### Selecting from crystals of space group P3m1 that contain phosphorus by maximum zone-centre phonon frequency without LO shift

The question is which of 11 crystals of space group P3m1 that contain phosphorus has a maximum zone-centre phonon frequency without LO shift of 454 cm⁻¹ within 10 cm⁻¹. To answer it, we calculate the maximum zone-centre phonon frequency without LO shift with LDA in CP2K, taking the candidates one by one. Earlier calculations provide the bulk modulus for each of the candidates, and we collect these values in the table that follows.

<table>
<tr><th>candidate</th><th>bulk modulus (GPa)</th></tr>
<tr><td>Al3As2P</td><td>79</td></tr>
<tr><td>Al2GaP3</td><td>89</td></tr>
<tr><td>In3AsPN</td><td>76</td></tr>
<tr><td>GaIn2BiP2</td><td>61</td></tr>
<tr><td>GaBP2</td><td>116</td></tr>
<tr><td>ScAlP2</td><td>76</td></tr>
<tr><td>GaIn2SbP2</td><td>65</td></tr>
<tr><td>AlGa2SbP2</td><td>74</td></tr>
<tr><td>Al3P2N</td><td>105</td></tr>
<tr><td>In3SbAsP</td><td>57</td></tr>
<tr><td>AlGa2As2P</td><td>79</td></tr>
</table>

Our choice is guided by earlier results for crystals of space group P3m1 that contain phosphorus, in which a higher bulk modulus mostly went along with a higher maximum zone-centre phonon frequency without LO shift.

For the first candidate, ScAlP2, the maximum zone-centre phonon frequency without LO shift comes to 394 cm⁻¹. Since the value is too low, the search turns to a higher bulk modulus, choosing Al2GaP3 (89 GPa). It gives 451 cm⁻¹. The result lies close enough to the target of 454 cm⁻¹, and this crystal is therefore the one sought.